## Screening films that contain yttrium for a chosen ionisation energy

Which of 12 films that contain yttrium has an ionisation energy of 6.010 eV, within 0.100 eV? I calculated the ionisation energy with PBEsol in GPAW, one candidate at a time.

Earlier calculations give the band gap of all candidates, as listed below.

```
candidate        crystal structure                     film  band gap (eV)
YOF(0001)                     R-3m                   18.8 Å           4.68
La2LuYO6(11-20)               P3m1                    5.6 Å           2.46
Y3P3Se2O10(100)                  –  10 Å, Se at the surface           1.85
YPO4(100)                        –   10 Å, O at the surface           5.00
YTlBr4(010)                   Cmmm                    5.2 Å           3.23
YTaO4(001)                    P2_1                    5.3 Å           2.48
YHSe(11-20)                  P-6m2                    9.5 Å           1.62
Y2Si2O7(110)                  C2/m                    5.4 Å           3.75
RbYCdAs2(010)               Cmc2_1                   22.5 Å           0.41
Y2Sc3N5(010)                  Immm                    4.7 Å           0.42
YN(001)                  rock salt                    4.9 Å           0.53
Y2SeC(11-20)                     –   7 Å, Se at the surface           0.73
```

I relied on a trend seen in earlier results for films that contain yttrium: where the band gap is larger, the ionisation energy is mostly higher as well. For the first candidate, RbYCdAs2(010), the ionisation energy is 3.495 eV. Too low, so I looked for a larger band gap and took YTlBr4(010) (3.23 eV). The result is 6.446 eV. A straight line through the last two results puts the target at a band gap of about 2.81 eV. Of the remaining candidates, YTaO4(001) comes closest (2.48 eV), and it gives 3.578 eV. Outcome of the search: no crystal found. Judging from the results and the rule I followed, the band gap of the wanted crystal should lie between 2.48 eV and 3.23 eV, yet no remaining candidate has a value there. Closest result: YTlBr4(010), 6.446 eV.